**Tuning the mean nearest-neighbour distance of BaS (rock salt) by share of S replaced by Se**

Using UPET with PET-OMAD-S, we search for the share of S replaced by Se giving BaS (rock salt) a mean nearest-neighbour distance of 3.2293 Å, within 0.0050 Å. We can run at 0, 25, 50, 75 and 100 % only.

The first run, at 0 %, gives 3.1728 Å.

Since the opening run used a limiting setting and its value was too low, only one side is left to try. Running 50 % next gives 3.2279 Å. Since this falls within the tolerance, no further run is needed.